### Finding the biaxial strain in the (001) plane that gives Mn2ReSnC (P4/mmm) a chosen volume per atom

The target is a volume per atom of 12.301 Å³ for Mn2ReSnC (P4/mmm), within 0.020 Å³, and the variable to adjust is the biaxial strain in the (001) plane. Each run was a calculation with PBEsol in VASP 6.6.1. It should be said that runs could only be carried out at -0.5, 0, +0.5 and +1 %, and no intermediate settings were considered.

The first run, at 0 %, gives 12.406 Å³.

It is known that stretching a crystal usually gives it more volume. As the result up to this point was too high, this pointed towards -0.5 %, which gave 12.306 Å³.

The result is within the tolerance of the target, so the search finished after two runs.